At which pressure does the lattice parameter c of NbB2 (P6/mmm) reach 3.2566 Å, within 0.0020 Å? To answer this, calculations with LDA in GPAW 26.7.0 are run at several settings. For this question we are restricted to runs at 0, 2, 4, 6 and 8 GPa.

A first calculation at 0 GPa returns 3.2647 Å. The result up to this point is too high. It is known that pressure usually shortens the lattice parameters, so the setting has to be shifted accordingly, and with 2 GPa the calculation gives 3.2565 Å. This lies within the tolerance of the target, so the search ends here. By interpolating between the results, we estimate that 3.2566 Å exactly would correspond to about 1.98 GPa.